Calculations with PBE in VASP are used to determine the biaxial strain in the (001) plane at which the strain normal to the plane of HfSi3O8 (P2) equals −0.962 %, within 0.100 %. It is assumed that runs are possible at -1.5, -0.75, +0.75 and +1.5 % and at no other settings.

First, the calculation is carried out at −1.5 %. The result is 0.973 %.

It is known that a crystal that is stretched in a plane usually gets thinner across it. With the current value too high, the setting is therefore moved to −0.75 %, and 0.480 % is obtained.

A straight-line estimate from the last two runs gives approximately +1.44 %. The nearest possible setting, +1.5 %, is taken, and a value of −0.931 % results.

This value is accepted, as it lies within the tolerance of the target.